The density of IrCS4 (P2_1/c) should come to 5.181 g/cm³, within 0.006 g/cm³. I search over the strain along [100] under uniaxial stress, with PBEsol in Quantum ESPRESSO 7.5. Runs are possible at -1.5, -0.75, 0, +0.75 and +1.5 % only.

First run, at 0 %: 5.241 g/cm³. I need to correct a value that is too high. Given that stretching a crystal usually lowers its density, the setting to try is +0.75 %. It yields 5.212 g/cm³. The last two points, joined by a straight line, put the target near +1.55 %. Closest available: +1.5 %. It gives 5.179 g/cm³. This is close enough to 5.181 g/cm³. The search ends after three runs.